Screening of films that contain tin for a target surface energy

Which of 10 films that contain tin has a surface energy of 0.28 J/m², within 0.03 J/m²? The surface energy is calculated with PBE in Quantum ESPRESSO 7.5, one candidate at a time.

Values of the mean nearest-neighbour distance are available for all candidates from earlier calculations. They are set out in the following table.

```
candidate          crystal structure    film  mean nearest-neighbour distance (Å)
SnS2(110)                      Fd-3m   5.3 Å                               2.4991
CdSnP2(11-20)                    R3m   4.2 Å                               2.4775
SrSnN2(100)                   P4/nmm   6.0 Å                               2.1935
CuAuSn2(001)                    Pnnm   8.7 Å                               2.7074
Ca2Sn(001)                      Pnma   4.8 Å                               3.1169
K2SnTe3(001)                    Cmce  13.3 Å                               3.0390
MgSnO3(0001)                     R-3   4.8 Å                               1.9535
SnPb2S3(010)                  P2_1/m   4.2 Å                               2.6803
SnO2(100)                       Pbcn   7.2 Å                               2.0323
SnPb4Se3S2(11-20)               R-3m   6.5 Å                               2.7694
```

For films that contain tin, a lower surface energy has mostly been found together with a larger mean nearest-neighbour distance in earlier results, and candidates are chosen on this basis.

1. The first crystal calculated is SnPb2S3(010), with a surface energy of 0.15 J/m².
2. Too low a value calls for a smaller mean nearest-neighbour distance, and CdSnP2(11-20), with 2.4775 Å, is calculated next, yielding 0.37 J/m².
3. A straight line through the last two results puts the target at a mean nearest-neighbour distance of about 2.5605 Å. Of the remaining candidates, SnS2(110) comes nearest (2.4991 Å) and gives 0.28 J/m².

This crystal is accordingly taken as the one that was looked for, and no further crystals are examined.